Which of 11 sheets that contain aluminium has a minimum direct gap of 0.681 eV, within 0.070 eV? The minimum direct gap is calculated for one candidate at a time with PBE+D3(BJ) in GPAW.

From earlier calculations, the mean nearest-neighbour distance of every candidate is already known:

```
candidate                                form  mean nearest-neighbour distance (Å)
AlAgCl4                              2 layers                                2.388
AlInCdS4       turned 180°, S over a deeper S                                2.376
AlBiS3                               2 layers                                2.422
NbAlAs2Br2                       single layer                                2.531
AlCuI4                               3 layers                                2.752
AlAuSe2                              2 layers                                2.447
AlGaIn2Te2Se2                        2 layers                                2.583
NbAlBr2N2                        single layer                                2.190
AlGaTe2                              2 layers                                2.583
Al2SeS                               2 layers                                2.385
ZnAl2P2I2                            2 layers                                2.412
```

To decide which candidate to try, we use what is known about sheets that contain aluminium. Earlier results show that those with a larger mean nearest-neighbour distance mostly have a smaller minimum direct gap.

The first calculation is for NbAlBr2N2 and gives 2.000 eV. This is too high, so the next candidate should have a larger mean nearest-neighbour distance. We take ZnAl2P2I2, whose mean nearest-neighbour distance is 2.412 Å. It gives 1.444 eV. From the last two results, a straight line points to a mean nearest-neighbour distance near 2.717 Å. AlCuI4 is nearest among those left, with 2.752 Å, and gives 0.729 eV. No further crystals need to be checked, because this result is within the tolerance. This crystal is the one that was looked for.